**Searching crystals that contain silicon for a chosen formation energy**

Among 10 crystals that contain silicon, which one has a formation energy of -1.6713 eV/atom (within 0.0900 eV/atom)? We compute candidates singly with SevenNet-0 in SevenNet.

For each candidate, the table gives the mean nearest-neighbour distance known from earlier calculations.

\begin{tabular}{lr}
\hline
candidate & mean nearest-neighbour distance (Å) \\
\hline
Pt4Si3Ge3 (Pm) & 2.44 \\
NiSi (CsCl type) & 2.47 \\
InAgSi2O6 (I-42m) & 1.93 \\
SiGe4SnN8 (R3m) & 1.92 \\
TiTaSi4 (Amm2) & 2.53 \\
TiMoSi (P-62m) & 2.57 \\
ZnSiO3 (R-3) & 1.83 \\
Si3GeO8 (P3) & 1.63 \\
LiSiBO4 (I-4) & 1.59 \\
HfRu2Si2 (I4/mmm) & 2.49 \\
\hline
\end{tabular}

Earlier results for crystals that contain silicon show that those with a larger mean nearest-neighbour distance mostly have a higher formation energy. We use this to guide the choice. The first candidate is LiSiBO4, and its formation energy comes out as -2.6114 eV/atom. The result falls short of the target. Next comes InAgSi2O6, whose mean nearest-neighbour distance is larger at 1.93 Å, and it yields -1.6973 eV/atom. That matches the target -1.6713 eV/atom within the tolerance, and the search stops at this crystal after two runs.